Searching among crystals of the CsCl type for a chosen lattice parameter a

We look for a crystal with a lattice parameter a of 2.88 Å, within 0.06 Å, among 12 crystals of the CsCl type, calculating one candidate after another with LAK in VASP 6.6.1. The mean atomic mass of each candidate is already known, and is listed below.

```json
[
  {"candidate": "CsCl", "mean atomic mass (u)": 84.18},
  {"candidate": "TiRh", "mean atomic mass (u)": 75.39},
  {"candidate": "MgIn", "mean atomic mass (u)": 69.56},
  {"candidate": "ZnCu", "mean atomic mass (u)": 64.46},
  {"candidate": "TaRu", "mean atomic mass (u)": 141.01},
  {"candidate": "AlPt", "mean atomic mass (u)": 111.03},
  {"candidate": "CsI", "mean atomic mass (u)": 129.91},
  {"candidate": "CsBr", "mean atomic mass (u)": 106.41},
  {"candidate": "FeNi", "mean atomic mass (u)": 57.27},
  {"candidate": "YIr", "mean atomic mass (u)": 140.56},
  {"candidate": "AlCo", "mean atomic mass (u)": 42.96},
  {"candidate": "OsSi", "mean atomic mass (u)": 109.16}
]
```

The choice is guided by what earlier results show for crystals of the CsCl type: those with a higher mean atomic mass mostly also have a larger lattice parameter a.

1. The search opens with ZnCu, and the result is 2.98 Å.
2. Too high, so we turn to a lower mean atomic mass, choosing FeNi (57.27 u), which gives 2.89 Å.

That settles it: this is the crystal that meets the target of 2.88 Å.